The task: among 15 crystals that contain gallium, find one with a Young's modulus of 110.36 GPa, give or take 4.00 GPa. Each candidate is calculated separately with PET-OMat-S, using UPET 0.3.1. The table below lists the mean nearest-neighbour distance of each candidate, known from earlier calculations.

| candidate | mean nearest-neighbour distance (Å) |
|---|---|
| Al2GaAs3 (P-3m1) | 2.6607 |
| Ga6Sb3As2P (P3m1) | 2.5345 |
| GaNi (CsCl type) | 2.5224 |
| YAl2GaN4 (Cm) | 1.9528 |
| Ga2AgAsSe2 (I-4m2) | 2.5160 |
| TiAl2GaSb2As2 (P-4m2) | 2.5860 |
| Al2GaAsP2 (Cm) | 2.4008 |
| Ga4NiIr3 (Im-3m) | 2.6285 |
| Ga4SbAs2P (Pmm2) | 2.4655 |
| Ga2InSbAs2 (Cm) | 2.5542 |
| Al6GaIn (Immm) | 2.9471 |
| SrZn3Ga (I4mm) | 2.7501 |
| Sc3GaInN5 (Cm) | 2.2127 |
| NaMgGa2Ge2 (P3m1) | 2.7670 |
| LaSmCrGa6 (F-43m) | 2.6572 |

To choose the next candidate, we use a trend from earlier results for crystals that contain gallium: where the mean nearest-neighbour distance is larger, the Young's modulus is mostly lower.

Starting with SrZn3Ga, we get 50.62 GPa.

Being below the target, the result points to a smaller mean nearest-neighbour distance. For Ga2AgAsSe2 (mean nearest-neighbour distance 2.5160 Å), the calculation gave 59.77 GPa.

This is too low, so a crystal with a smaller mean nearest-neighbour distance is chosen next: Al2GaAsP2, with a mean nearest-neighbour distance of 2.4008 Å. It gives 110.33 GPa.

So this crystal is the one we were looking for.